The aim of this search is to identify, among 13 crystals that contain tantalum, one whose elastic constant C44 equals 60.1 GPa to within 7.0 GPa. Each candidate was calculated individually with SIESTA 5.4.2 at the LDA level. Earlier calculations provide the volume per atom for every candidate. These values are collected in the following table.

```
candidate                  volume per atom (Å³)
Ba2TaPO6 (P4/mmm)                         13.06
TaCo6W (P-6m2)                            11.06
NaTaO3 (cubic perovskite)                 11.99
LiTaO3 (cubic perovskite)                 11.83
TaNbC2 (P4/mmm)                           10.83
Li3TaS4 (P-43m)                           25.87
TaMoS4 (P-6m2)                            17.57
KTaO3 (cubic perovskite)                  12.31
TaFe3 (Cu3Au type)                        11.52
TaSiC2 (R3m)                              11.96
TaAgO3 (cubic perovskite)                 12.01
ScTaPb2O6 (P4/mmm)                        12.97
TaN (WC type)                             10.40
```

For crystals that contain tantalum, earlier calculations indicate that the elastic constant C44 is mostly lower where the volume per atom is larger. This relation informed the order in which candidates were examined. We began with TaN, obtaining an elastic constant C44 of 272.2 GPa. As the result exceeds the target, we turned to Li3TaS4, whose volume per atom is larger (25.87 Å³). The calculated value is 3.0 GPa. The result is under the target, so we moved to TaMoS4, a crystal with a smaller volume per atom (17.57 Å³). Its value is 17.8 GPa. The value lies below the target. The next candidate, ScTaPb2O6, has a smaller volume per atom of 12.97 Å³ and yields 64.8 GPa. This crystal is therefore the one sought, and the search ends here.